**Screening crystals of three elements by minimum direct gap**

Problem: which of 13 crystals of three elements has a minimum direct gap of 1.26 eV, within 0.20 eV? The minimum direct gap is calculated with optB88-vdW in VASP, one candidate at a time. From earlier calculations, the mean nearest-neighbour distance of every candidate is known. The values are:

```
candidate	structure	mean nearest-neighbour distance (Å)
GeSiC2	R3m	1.783
Pb2SeS	P4/mmm	3.050
SiPbC2	P-4m2	2.025
YAlO3	Imma	1.966
WSeS	P6_3mc	2.472
MgBe2P2	P-3m1	2.303
MoSeS	P3m1	2.477
Al2SbAs	P3m1	2.542
Hf3GeO8	P-43m	1.966
NbAlO4	P-4m2	1.909
Ga2AsP	R3m	2.409
MgCdTe2	P-4m2	2.816
AlBN2	P-4m2	1.702
```

In earlier results for crystals of three elements, the mean nearest-neighbour distance and the minimum direct gap mostly move in opposite directions: a larger mean nearest-neighbour distance, a smaller minimum direct gap. This trend guides the search among the candidates. We start with AlBN2. The result is 3.24 eV. Too high. Next is a crystal with a larger mean nearest-neighbour distance, namely MgBe2P2 (2.303 Å), which gives 2.89 eV. The last result is too high, so the next candidate has a larger mean nearest-neighbour distance: MgCdTe2, with 2.816 Å. It gives 1.33 eV. This crystal meets the target 1.26 eV within the tolerance, so it is the one sought. The search ends after three runs.